## Tuning Si (diamond) to a chosen longitudinal speed of sound by varying the biaxial strain in the (110) plane

The question here is at which biaxial strain in the (110) plane the longitudinal speed of sound of Si (diamond) reaches 8.54 km/s, within 0.01 km/s. We answer it with PBEsol calculations in Quantum ESPRESSO. Runs can be done at 0, +0.75, +1.5 and +2.25 %, but not at any setting in between or beyond.

The search begins at 0 %, with a result of 8.70 km/s.

The value from the first run, taken at one end of the settings, is too high. Settings on one side are all that is left to try. Next comes +0.75 %, giving 8.62 km/s.

Drawing a straight line through the last two points puts the target near +1.50 %, so we run at +1.5 %, the closest setting available, and get 8.54 km/s.

That meets the target of 8.54 km/s. The search is complete after three runs.